Finding the pressure at which LiMg (CsCl type) reaches a chosen maximum zone-centre phonon frequency without LO shift

Using Quantum ESPRESSO and PBE, we look for the pressure at which the calculated maximum zone-centre phonon frequency without LO shift of LiMg (CsCl type) equals 367.72 cm⁻¹, allowing a deviation of 6.00 cm⁻¹. You are limited to the settings 0, 1.5, 3 and 6 GPa, and no runs can be made at values in between.

As a starting point we take 0 GPa, and the result is 317.90 cm⁻¹. Run one took an extreme setting and fell short. Settings on one side are all that is left. Trying 1.5 GPa gives 338.21 cm⁻¹. A linear estimate from the last two runs puts the target at roughly 3.7 GPa. The nearest setting available is 3 GPa, which gives 355.46 cm⁻¹. The last step went in the right direction but not far enough, so we go on to 6 GPa, which gives 384.78 cm⁻¹. Since 3 GPa and 6 GPa are neighbouring settings and neither of their results comes within the tolerance of the target, there is nothing left to try, even though the target of 367.72 cm⁻¹ lies between them. We therefore record 3 GPa, with 355.46 cm⁻¹, as the closest setting, and note that linear interpolation puts the target at about 4.3 GPa.